Among 10 crystals that contain indium, we look for one whose mean nearest-neighbour distance is 2.023 Å, give or take 0.030 Å, using RPBE in GPAW 26.7.0 to calculate one candidate after another.

We already have the mean atomic mass of each crystal, as listed here.

| candidate | mean atomic mass (u) |
|---|---|
| Ga2InN3 (Imm2) | 49.38 |
| ScInN2 (R-3m) | 46.95 |
| InB2N3 (Cm) | 29.74 |
| YInN2 (P3m1) | 57.94 |
| InBAs2 (P3m1) | 68.87 |
| InN (rock salt) | 64.41 |
| AlInAsP (P3m1) | 61.92 |
| AlInP2 (P-4m2) | 50.94 |
| Al3InO6 (R3) | 29.18 |
| InP2N3 (Cm) | 36.46 |

The search is guided by earlier results for crystals that contain indium, in which a higher mean atomic mass usually came with a larger mean nearest-neighbour distance. Calculated first, YInN2 yields a mean nearest-neighbour distance of 2.224 Å. The value is above the target, so the next choice is Ga2InN3, with a lower mean atomic mass of 49.38 u, and it gives 2.032 Å. That is close enough to the target to end the search, after two runs, with this crystal.